## A target minimum optical phonon frequency for MgO (wurtzite): search over the strain along [0001] under uniaxial stress

The strain along [0001] under uniaxial stress is sought at which the minimum optical phonon frequency of MgO (wurtzite) reaches 186 cm⁻¹, within 1 cm⁻¹. This is answered by calculations with PBEsol in the unnamed plane-wave code. Calculations can be carried out at 0, +0.8, +1.6 and +2.4 %, and at no other settings.

A first run at +2.4 % gives 179 cm⁻¹. Too low a value was returned by the first run. That run had been made at an extreme setting. For this reason the remaining candidates all lie on one side, and +0.8 % is taken next. The result is 186 cm⁻¹. This lies within the tolerance of the target. The search is finished after two runs.